The volume per atom of YGa2 (P6/mmm) as a function of strain along [0001] under uniaxial stress, with a search for a target value

Here I determine, with MACE-MPA-0 calculations in MACE, the strain along [0001] under uniaxial stress at which YGa2 (P6/mmm) has a volume per atom of 20.992 Å³ within 0.040 Å³. I could only run the calculations at -3, -1.5, 0, +1.5 and +3 %.

The first run, at 0 %, gives 21.157 Å³.

So far the result is too high, and stretching a crystal usually gives it more volume. I therefore tried -3 % next and got 20.836 Å³.

Drawing a straight line through the last two results, I expect the target at about -1.5 %. At -1.5 %, the nearest setting, I get 20.989 Å³.

This result is within the tolerance, which ends the search after three runs.